I searched for the strain along [0001] under uniaxial stress at which the Fermi velocity of ZrMoC2 (R-3m) comes to 5.02 ×10⁵ m/s, with a tolerance of 0.01 ×10⁵ m/s, running LDA in VASP. For this I'm restricted to runs at -3.6, -2.4, -1.2 and 0 %.

At 0 % the first calculation gives 5.06 ×10⁵ m/s. With the first run placed at one end of the range of settings and its result too high, all remaining candidates lie on a single side. Among them, -2.4 % comes next, and it gives 4.97 ×10⁵ m/s. Linearly, the last two runs point to about -1.1 %. I used -1.2 %, the nearest available setting, which comes out at 5.02 ×10⁵ m/s. Since this is within the tolerance, I ended the search here.